Finding the biaxial strain in the (11-20) plane that gives Al2AsP (R3m) a chosen minimum direct gap

At which biaxial strain in the (11-20) plane does the minimum direct gap of Al2AsP (R3m) reach 2.06 eV? We allow a tolerance of 0.01 eV and find the answer with PBE calculations in CP2K 2026.2. It helps to know from the start that runs are possible only at 0, +0.5, +1 and +1.5 % and at no setting in between.

The first run, at 0 %, gives 2.11 eV.

A value that is too high at an extreme setting narrows the search a good deal: only the settings on one side are left. Following this, we move on to +0.5 %. The calculation gives 2.06 eV. Because this is within the tolerance, the search is finished after two runs.